I want to know at which pressure the volume per atom of Mg2Sn (antifluorite) reaches 24.67 Å³, within 0.10 Å³. I answer this with PET-OMat-S calculations in UPET. The available runs cover 0, 1.5, 3, 4.5 and 6 GPa and nothing in between.

I start at 0 GPa and get 26.26 Å³. At this point the value was too high, and it is known that pressure lowers the volume per atom. Following that, I tried 1.5 GPa, which gave 25.42 Å³. By a linear estimate from the last two runs, the target lies near 2.8 GPa. I run the closest available setting, 3 GPa, and get 24.67 Å³. This result meets the target within the tolerance, and three runs were enough.